**Which of the crystals that contain nitrogen has the wanted band gap**

This entry searches 9 crystals that contain nitrogen for one whose band gap is 1.044 eV to within 0.080 eV. Candidates are calculated one after another with LDA, using GPAW. Structural relaxation was done separately, with PBEsol, prior to the calculations reported here. What is known beforehand is the mean atomic mass of each candidate, as given below.

| candidate | mean atomic mass (u) |
|---|---|
| LiAgPbN2 (P-4m2) | 70 |
| Zr2HfTi5N4 (Amm2) | 55 |
| ScAlN2 (P-4m2) | 25 |
| MgGePb2N4 (Ama2) | 71 |
| HfSi2N4 (Cc) | 42 |
| AlGa2SbN4 (P-42m) | 43 |
| Ga3InSb2N6 (P3m1) | 54 |
| GeSn2N4 (Pm) | 52 |
| ZnSiN2 (Pna2_1) | 30 |

Within crystals that contain nitrogen, previous results suggest that a higher mean atomic mass usually comes with a smaller band gap, so the mean atomic mass serves as a guide. First to be calculated is Ga3InSb2N6, which comes out at 0.000 eV. That is too low, so a crystal with a lower mean atomic mass is chosen next: HfSi2N4, whose mean atomic mass is 42 u. It gives 1.854 eV. The last two results, taken on a straight line, point to a mean atomic mass of about 47 u, so AlGa2SbN4 is chosen, whose mean atomic mass of 43 u is closest among those left. It gives 0.000 eV. After three runs, the closest result remains that of HfSi2N4, at 1.854 eV. The search rule and the values obtained so far indicate that the wanted crystal has a mean atomic mass between 42 u and 43 u, and as no untried candidate lies in that range, the search ends without a match.